Which of 12 crystals with the half-Heusler structure has a minimum optical phonon frequency of 141 cm⁻¹, within 5 cm⁻¹? Minimum optical phonon frequency is calculated one candidate at a time with LDA in GPAW 26.7.0. Each candidate already has a calculated volume per atom, listed below.

```
candidate	volume per atom (Å³)
NbNiSi	14.4
TaRuSb	18.7
ZnGaAu	17.7
NbRuSb	18.7
AlGaAu	17.8
CaLiBi	29.3
LuZnSn	21.2
TiRhAs	16.2
TiNiSi	13.6
MgAuSb	21.7
TiAlAu	17.9
LiAgTe	21.2
```

For crystals with the half-Heusler structure, earlier results link a larger volume per atom mostly to a lower minimum optical phonon frequency, which guides the next choice. Run 1 is NbNiSi, with minimum optical phonon frequency at 266 cm⁻¹. This is too high, so a crystal with a larger volume per atom is taken next: LuZnSn, whose volume per atom is 21.2 Å³. It gives 138 cm⁻¹. That meets the target. The search ends with this crystal after two runs.